**Searching crystals of three elements for a given formation energy**

Which of 14 crystals of three elements has a formation energy of −3.109 eV/atom, within 0.100 eV/atom? To answer this, the candidates are calculated one at a time with PBE+U in VASP 6.6.1.

For each candidate, the known mean atomic mass is listed below.

\begin{tabular}{lr}
\hline
candidate & mean atomic mass (u) \\
\hline
GdGa9Fe2 (P6/mmm) & 74.7 \\
Cr3AgO6 (C2/m) & 36.0 \\
KCr3F10 (Fdd2) & 27.5 \\
Eu2FeF6 (Cmce) & 52.6 \\
MnCr4O7 (Cc) & 31.2 \\
GdPd2Sn3 (Pbcm) & 121.0 \\
GdCoSn4 (Pmma) & 115.2 \\
V2Pb2O7 (Imma) & 57.1 \\
MnNi6O8 (Fm-3m) & 35.7 \\
Gd4GaNi (F-43m) & 126.2 \\
Gd3Ag3Pt (R-3) & 141.5 \\
EuLu2O4 (Pnma) & 80.8 \\
Er3Ni2O7 (Cmcm) & 60.9 \\
NbCoO4 (C2/m) & 36.0 \\
\hline
\end{tabular}

Earlier results for crystals of three elements show that those with a higher mean atomic mass mostly have a higher formation energy. This guides the choice.

The first candidate is Gd3Ag3Pt. Its formation energy comes out as −0.509 eV/atom. This lies above the target. A crystal with a lower mean atomic mass is tried next: V2Pb2O7, at 57.1 u. The result is −1.999 eV/atom. The value is too high. So the search moves to a lower mean atomic mass. The next candidate is KCr3F10 (27.5 u), which gives −3.047 eV/atom. With −3.047 eV/atom, KCr3F10 meets the target of −3.109 eV/atom. In total, three runs were needed.